# Searching crystals that contain titanium for a chosen formation energy

In this example we search among 13 crystals that contain titanium. The goal is a formation energy of -3.616 eV/atom, within 0.100 eV/atom. We run MACE-MPA-0 calculations in MACE, one candidate after another.

Before we start, let us look at what is known. Earlier calculations provide the mean nearest-neighbour distance of each candidate. The table lists them.

| candidate | structure | mean nearest-neighbour distance (Å) |
|---|---|---|
| Sr4MgTi3O10 | Cm | 2.1039 |
| Ti5Si3Ge2 | P2/m | 2.6982 |
| ZrTiN2 | R-3m | 2.1885 |
| Y2HfTiO7 | C2/m | 1.9688 |
| TiNbMo2 | Imm2 | 2.7153 |
| TiTa | R-3m | 2.9278 |
| TiCo4Ge | P-6m2 | 2.3920 |
| LuTiN2 | P4/mmm | 2.2419 |
| TiCu2Mo | P4mm | 2.5903 |
| TiNbSe4 | Pmn2_1 | 2.5510 |
| TiNb2 | CdI2 type | 2.8152 |
| Ti4Pd3Ir | P4/mmm | 2.7192 |
| Mg2ZrTiO6 | I4/m | 2.0286 |

We can use earlier results for crystals that contain titanium. In these, a larger mean nearest-neighbour distance usually comes with a higher formation energy. So the mean nearest-neighbour distance helps us choose.

First we calculate TiNbSe4. The result is -0.820 eV/atom.

The target is lower than this. We move to a crystal with a smaller mean nearest-neighbour distance. That is Y2HfTiO7, at 1.9688 Å. The result is -3.584 eV/atom.

That is a match. The crystal meets the target of -3.616 eV/atom, and the search ends after two runs.